A crystal with a given formation energy among crystals of space group R-3m

Goal: a formation energy of -0.500 eV/atom ± 0.030 eV/atom among 9 crystals of space group R-3m. Candidates are calculated one by one (PBEsol, the unnamed code).

The table lists the mean nearest-neighbour distance of every candidate, as known from earlier calculations.

| candidate | mean nearest-neighbour distance (Å) |
|---|---|
| Nb2Fe3Mo | 2.52 |
| CsCd4P3 | 2.71 |
| K4PdPt | 3.25 |
| Mg6CdO7 | 2.13 |
| Al2RuB6 | 1.94 |
| Cs4PdPt | 3.46 |
| Sn4As3 | 2.80 |
| Rb4PdPt | 3.37 |
| V2AlC | 2.19 |

The choice is guided by earlier results for crystals of space group R-3m: a larger mean nearest-neighbour distance mostly means a higher formation energy. First: Sn4As3, giving -0.103 eV/atom. The result is too high. Nb2Fe3Mo, with the smaller mean nearest-neighbour distance of 2.52 Å, follows and gives -0.107 eV/atom. Above the target, so a smaller mean nearest-neighbour distance is needed: V2AlC, at 2.19 Å, gives -0.491 eV/atom. This crystal is therefore the answer, found after three runs.